Finding the pressure that gives InB2SbN2 (Cm) a chosen lattice parameter a

At which pressure does the lattice parameter a of InB2SbN2 (Cm) come to 9.1355 Å? The tolerance is 0.0300 Å. To answer this, I ran PBEsol calculations in VASP. Runs are possible only at the following settings: 0, 3, 6 and 9 GPa.

The search begins at 0 GPa. Here the result is 9.6988 Å. So far the result is too high. Since pressure usually shortens the lattice parameters, the next setting should be 6 GPa. The run with 6 GPa gives 9.2289 Å.

The result is closer to the target, but not close enough. I continued in the same direction to 9 GPa. There the result is 9.1189 Å. This value is close enough to 9.1355 Å. No further runs are needed.